Screening crystals that contain niobium for a target maximum zone-centre phonon frequency without LO shift

Search among 11 crystals that contain niobium for a maximum zone-centre phonon frequency without LO shift of 553.59 cm⁻¹, within 20.00 cm⁻¹. Method: MACE-MPA-0 in MACE, one candidate per run.

Known mean atomic mass for all candidates:

```
candidate          mean atomic mass (u)
Ta3NbC4 (Pm-3m)                      85
ScNbSn4 (I422)                      102
TiNbSe4 (Cmmm)                       76
ScNb2VB4 (Amm2)                      41
TaNbIn2Fe4 (R-3m)                    91
NbAu (P4/nmm)                       145
TaNb3P3C (R3m)                       71
NbSi4C5 (Imm2)                       27
Sr2NbSbO6 (Amm2)                     49
Nb2CrCN2 (P-3m1)                     46
NbV3C4 (P4/mmm)                      37
```

Among crystals that contain niobium, a higher mean atomic mass mostly goes with a lower maximum zone-centre phonon frequency without LO shift, according to earlier results. The search uses this. The search begins with TaNbIn2Fe4, which gives 222.96 cm⁻¹. That is too low. Next comes a crystal with a lower mean atomic mass: NbV3C4, at 37 u. It gives 657.44 cm⁻¹. The last two results, joined by a straight line, place the target near a mean atomic mass of 50 u. Sr2NbSbO6, with 49 u, is closest of those left. Result: 760.56 cm⁻¹. Sr2NbSbO6 moves the value away from the target. The rule of thumb fails here, and mean atomic mass is not the only factor. The search continues. A candidate with a higher mean atomic mass should bring the value down. The next one is Ta3NbC4, whose mean atomic mass is 85 u, and it gives 540.09 cm⁻¹. This is the crystal that was sought. The search ends.